I ask at which strain along [110] under uniaxial stress the density of NbAs (I4_1md) reaches 8.14 g/cm³, within 0.01 g/cm³, and answer it with HSE06 calculations in the unnamed code. For this question I am restricted to runs at -2.25, -1.5, -0.75 and 0 %.

The run at 0 % comes first and gives 8.08 g/cm³.

Because stretching a crystal usually lowers its density, a value that is too low tells me which side to search. I choose −1.5 % and obtain 8.14 g/cm³.

This meets the target of 8.14 g/cm³ within the tolerance, so no further run is needed.